I wanted to find the pressure at which PbO (Pbcm) had a density of 10.11 g/cm³, to within 0.06 g/cm³, and ran rev-vdW-DF2 calculations in VASP to find it. I was limited to runs at 0, 1, 2, 3 and 4 GPa, so no intermediate settings were tried.

At 0 GPa, the first result was 9.43 g/cm³.
With the result too low, I used the fact that pressure raises the density to pick the side of the next step. 2 GPa gave 10.11 g/cm³.
That was within the tolerance of the target, so the search stopped there.